The share of In replaced by Al that gives In2AsP (Pm) a chosen lattice parameter c

This search looks for the share of In replaced by Al that brings the lattice parameter c of In2AsP (Pm) to 9.77 Å. A deviation of up to 0.04 Å is accepted. All runs use PBEsol in the unnamed plane-wave code. Only the settings 0, 16.7, 50, 83.3 and 100 % were available for the runs.

We begin at 50 %. The result is 10.00 Å. This is too high. One run does not show which direction to go, so a second run is made at 0 %. It gives 10.36 Å.

The last two runs suggest, on a straight line, a setting of about 82 %. The closest available choice is 83.3 %, which gives 9.76 Å. This value meets the target of 9.77 Å within the tolerance. The search is complete.